Search over thickness of a film with (111) faces for a target mean nearest-neighbour distance in Au (fcc)

Calculations with EAM in LAMMPS serve to locate the thickness of a film with (111) faces at which Au (fcc) reaches a mean nearest-neighbour distance of 2.79 Å, within 0.01 Å. Only the settings 7.1, 11.8, 16.5 and 21.2 Å were available for the runs.

The search begins at 7.1 Å, with a result of 2.77 Å. A value below the target came from the very first run, which used an extreme setting. Only the settings on the opposite side are left, and 16.5 Å is tried next, giving 2.81 Å.

Next comes 11.8 Å, lying between 7.1 Å and 16.5 Å, whose results enclose the target. It gives 2.79 Å. This is within the tolerance, and the search ends after three runs.